The pressure at which the volume per atom of Ba2SiO4 (Pnma) attains 15.239 Å³, within 0.050 Å³, was located by means of r2SCAN+D3(BJ) calculations in the unnamed plane-wave code. Runs are available at 0, 1.5, 3 and 6 GPa and at no other settings.

At 0 GPa, the initial run gave a value of 15.777 Å³. The current result was too high, and given that pressure lowers the volume per atom, the appropriate next setting was 3 GPa. This run returned 15.257 Å³. With this value inside the tolerance, the search was concluded.